# Using the strain along [0001] under uniaxial stress to bring the volume per atom of NiSb (NiAs type) to a chosen value

We used VASP with PBEsol to work out which strain along [0001] under uniaxial stress gave NiSb (NiAs type) a volume per atom of 16.95 Å³, allowing 0.02 Å³ either way. Only the settings -3, -1.5, 0, +1.5 and +3 % are admissible for the calculations.

At 0 %, the starting point, the calculation gave 16.83 Å³. Since stretching a crystal usually gives it more volume, and our value was too low, we went to +1.5 % next. It came out at 16.94 Å³. So we had hit the target within the tolerance and stopped.